## Finding the pressure at which Mg2Ge (antifluorite) reaches a target mean nearest-neighbour distance

At which pressure does the mean nearest-neighbour distance of Mg2Ge (antifluorite) come to 2.7690 Å, within 0.0010 Å? This was determined from PBE calculations in Quantum ESPRESSO. Only the settings 0, 0.5, 1 and 1.5 GPa are accessible in the present set of runs.

At 0 GPa, the initial calculation yields 2.7784 Å.

At this stage the result was too high. It is known that pressure usually brings the atoms closer together, so 0.5 GPa was chosen next, giving 2.7694 Å. Since this result is within the tolerance, no further runs were needed. In total, the search took two runs.